Which of 9 crystals that contain lead has a volume per atom of 19.07 Å³, to within 0.50 Å³? To answer this, the volume per atom is calculated candidate by candidate with PBE, using VASP 6.6.1.

The candidates are listed below together with their mean atomic mass, which is known beforehand.

```json
[
  {"candidate": "LiAg2Pb (Heusler)", "mean atomic mass (u)": 107.47},
  {"candidate": "Pt4Pb7Sb (R3)", "mean atomic mass (u)": 196.04},
  {"candidate": "VPbSeO2 (P4/mmm)", "mean atomic mass (u)": 73.82},
  {"candidate": "Si4Ge5Pb (R3m)", "mean atomic mass (u)": 68.27},
  {"candidate": "Na2In3SnPb2 (Pmmm)", "mean atomic mass (u)": 115.44},
  {"candidate": "SrCaSnPbO6 (Cm)", "mean atomic mass (u)": 54.96},
  {"candidate": "ZnHgPb6Se8 (P2/m)", "mean atomic mass (u)": 133.81},
  {"candidate": "MnPbBi (Fddd)", "mean atomic mass (u)": 157.04},
  {"candidate": "CdPbH4 (P4/mmm)", "mean atomic mass (u)": 53.94}
]
```

The choice of candidate follows a trend seen in earlier results for crystals that contain lead: where the mean atomic mass is higher, the volume per atom is mostly larger as well.

The search starts with Na2In3SnPb2, whose volume per atom is calculated to be 27.83 Å³. This is too high, so the next candidate should have a lower mean atomic mass. We choose CdPbH4, whose mean atomic mass is 53.94 u, and obtain 12.76 Å³. The straight line through the last two results hits the target near 79.69 u in mean atomic mass. Of the crystals left, VPbSeO2 is nearest, with 73.82 u. It comes out at 16.20 Å³. Since the result lies below the target, we turn to a crystal with a higher mean atomic mass, namely LiAg2Pb at 107.47 u. It gives 20.34 Å³. With the target set at 19.07 Å³, the computed values and the rule behind the search indicate that the crystal sought should have a mean atomic mass somewhere between 73.82 u and 107.47 u. None of the untried candidates lies in that range, so the search ends after four runs. The result that came nearest was 20.34 Å³, obtained for LiAg2Pb.